Selecting from crystals that contain barium by density of states near the Fermi level

We search 11 crystals that contain barium for a density of states near the Fermi level of 0.26 states/eV per atom within 0.02 states/eV per atom, calculating each candidate separately with PBE in GPAW 26.7.0. We already know the mean atomic mass of every candidate, as the following table shows.

```
candidate  structure  mean atomic mass (u)
BaSi2         P6/mmm                    64
BaCaV2O6      P4/mmm                    38
BaSrV2S6       P-6m2                    52
Ba4BiSb         I4mm                   147
BaCaAl8         Cmmm                    39
BaB2H2         P-3m1                    32
BaCaTa2O6      I-42m                    64
BaSi2         I4/mmm                    64
Cs2BaHfS4      P-3m1                    89
BaCoCuAs2      I-4m2                    82
BaSi2           R-3m                    64
```

Among crystals that contain barium, a higher mean atomic mass mostly goes with a higher density of states near the Fermi level, according to earlier results. The search uses this to pick candidates.

The first candidate is BaSi2 (P6/mmm), with a density of states near the Fermi level of 0.64 states/eV per atom. Since the value is too high, we move to a lower mean atomic mass and calculate BaB2H2 (32 u), which yields 0.05 states/eV per atom. From a straight line through the last two points, the target lies at a mean atomic mass near 43 u. The nearest remaining crystal, BaCaAl8 at 39 u, returns 0.26 states/eV per atom. This meets the target: BaCaAl8 gives 0.26 states/eV per atom.